**Search among films with (10-10) faces that contain sulfur for a target surface energy**

Among 8 films with (10-10) faces that contain sulfur, a crystal with a surface energy of 1.04 J/m² (tolerance 0.01 J/m²) is sought. Each candidate is calculated separately with Stillinger-Weber in LAMMPS 22 Jul 2025. The candidates and their mean nearest-neighbour distance, as obtained in earlier calculations:

| candidate | crystal structure | film | mean nearest-neighbour distance (Å) |
|---|---|---|---|
| Cd6TeSe2S3(10-10) | P31m | 13.0 Å | 2.56 |
| Zn3Cd3TeSe3S2(10-10) | P31m | 6.3 Å | 2.46 |
| Zn3Se2S(10-10) | P6_3mc | 10.3 Å | 2.40 |
| Zn2CdHg3Se3S3(10-10) | P31m | 6.2 Å | 2.45 |
| HgS(10-10) | wurtzite | 14.4 Å | 2.54 |
| ZnS(10-10) | P6_3mc | 6.7 Å | 2.34 |
| Zn2SeS(10-10) | P6_3mc | 6.7 Å | 2.38 |
| CdS(10-10) | wurtzite | 14.3 Å | 2.53 |

Earlier results for films with (10-10) faces that contain sulfur show that those with a larger mean nearest-neighbour distance mostly have a lower surface energy. This guides the choice of candidates. Candidate 1: Zn3Se2S(10-10). Calculated surface energy: 0.87 J/m². To raise the result, ZnS(10-10) is chosen, whose mean nearest-neighbour distance is smaller (2.34 Å). Its value is 1.03 J/m². The search is complete: the crystal sought has been identified after two runs.